The task was to find the biaxial strain in the (001) plane at which the density of In2Ag (I4/mcm) reached 7.93 g/cm³, within 0.01 g/cm³. This was answered with calculations using PBE in VASP 6.6.1. The available settings were -0.8, 0, +0.8 and +1.6 %, and no runs were made at other values.

A first run was made at +1.6 %. It gave 7.89 g/cm³.

The next setting followed from physics: stretching a crystal usually lowers its density. As the value was too low, we ran +0.8 %, which gave 7.93 g/cm³.

This was close enough to the target, and we stopped the search at that point.